To determine the strain along [001] under uniaxial stress at which MnNi (CsCl type) attains a density of 8.080 g/cm³, within 0.004 g/cm³, a series of MEAM calculations was carried out in LAMMPS. Only the settings -2, -1, 0, +1 and +2 % can be examined, as the runs are restricted to these values.

At -2 %, the initial run yields 8.047 g/cm³. With the first run placed at one end of the range of settings and its result too low, the remaining candidates all lay on one side, and the following run, at -1 %, gave 8.059 g/cm³. From the last two runs, a linear estimate puts the target at roughly +0.8 %. The closest setting that can be used is +1 %, where the value is 8.103 g/cm³. According to a linear estimate from the last two runs, the target lies near 0.0 %. At 0 %, the nearest setting available, the calculation yields 8.078 g/cm³. That result falls within the tolerance, which brought the search to an end.